## Finding a given electron affinity among films with (11-20) faces that contain sulfur

The task is to find, among 11 films with (11-20) faces that contain sulfur, one with an electron affinity of 3.4 eV, within 0.1 eV. Candidates are calculated one by one with PBEsol in VASP.

Earlier calculations give the band gap for each candidate. The values are listed below.

| candidate | crystal structure | film | band gap (eV) |
|---|---|---|---|
| Ba2SO(11-20) | R-3m | 4.1 Å | 2.36 |
| ScInTeS(11-20) | – | 7 Å, Te at the surface | 0.75 |
| Be2CdHgS4(11-20) | P3m1 | 5.6 Å | 2.07 |
| Zn3BeSeS3(11-20) | R3m | 9.4 Å | 2.40 |
| NaLuS2(11-20) | R-3m | 7.7 Å | 2.50 |
| Sc2SeSO(11-20) | P6_3mc | 5.3 Å | 1.51 |
| Zn2TeS(11-20) | R3m | 4.0 Å | 2.65 |
| Zn2Cd2SeS3(11-20) | R3m | 8.0 Å | 1.81 |
| Zn5Te3S2(11-20) | R3m | 8.2 Å | 1.83 |
| GaCuTeS(11-20) | R3m | 6.0 Å | 0.28 |
| Cd2Pb3Te2S3(11-20) | R3m | 6.3 Å | 0.31 |

The choice is guided by earlier results. For films with (11-20) faces that contain sulfur, a larger band gap mostly means a smaller electron affinity.

We start with GaCuTeS(11-20), which gives 4.7 eV.

This is too high. The next candidate should have a larger band gap. Sc2SeSO(11-20), at 1.51 eV, gives 3.6 eV.

A straight line through the last two results puts the target at a band gap of about 1.73 eV. Of the remaining candidates, Zn2Cd2SeS3(11-20) comes nearest, at 1.81 eV. It gives 4.1 eV.

Contrary to the rule of thumb, Zn2Cd2SeS3(11-20) moved the result away from the target. The band gap does not account for everything. More candidates follow. Since the result is too high, the next choice is Zn3BeSeS3(11-20), with a larger band gap of 2.40 eV. The calculation gives 3.5 eV.

This crystal is the one we were looking for. The search ends after four runs.